## Finding the pressure that sets the volume per atom of AlInCu2O4 (P-6m2)

This search finds the pressure for which the volume per atom of AlInCu2O4 (P-6m2) equals 11.70 Å³ within 0.03 Å³. Calculations: PBEsol, VASP 6.6.1. The search is limited to 0, 2, 4 and 6 GPa. Runs at other settings are not possible.

Starting at 0 GPa yields 11.76 Å³. Because pressure lowers the volume per atom, a result that is too high calls for a move toward 2 GPa. That run gives 11.60 Å³. Neighbouring settings 0 GPa and 2 GPa bracket the target of 11.70 Å³. Neither result is close enough. The nearer one is 0 GPa, with 11.76 Å³. A straight line between them meets the target at about 0.8 GPa.